**Screening crystals that contain silicon by their density**

Which of 14 crystals that contain silicon has a density of 4.177 g/cm³, within 0.300 g/cm³? To find out, we calculate the density with r2SCAN+rVV10 in the unnamed plane-wave code, one candidate at a time.

To guide the search, we can use the mean atomic mass of each candidate, which is already known and given in the table.

```
candidate,structure,mean atomic mass (u)
Ta2Si,I4/mcm,129.99
ZrSi2Sb4,I422,90.63
SiTe2,CdI2 type,94.43
SiO2,rutile,20.03
SiSe,WC type,53.53
MgSiS3,cubic perovskite,29.71
BaAlSiH,P3m1,48.35
MoSi2,I4/mmm,50.71
SiS2,2H-MoS2 type,30.74
SiC,wurtzite,20.05
CaSiH6,P4/mmm,9.28
WSi2,I4/mmm,80.00
SiGeS4,Cmmm,38.16
MoSi2,Fddd,50.71
```

Among crystals that contain silicon, earlier results show that the density is mostly higher when the mean atomic mass is higher. This guided which candidate we tried.

The calculation for Ta2Si, the first candidate, gives 13.571 g/cm³. We need to bring the value down, so the next crystal should have a lower mean atomic mass. We pick MgSiS3 (29.71 u) and get 2.662 g/cm³. A straight line through the last two results puts the target at a mean atomic mass of about 43.64 u. Of the candidates left, BaAlSiH comes nearest, with 48.35 u, and it gives 3.829 g/cm³. The last two results define a straight line, which meets the target at a mean atomic mass of about 53.91 u. Of the remaining candidates, SiSe with 53.53 u is nearest to this, and it gives 4.467 g/cm³. This crystal is therefore the one we set out to find, with 4.177 g/cm³ as the target, and no further candidates needed checking.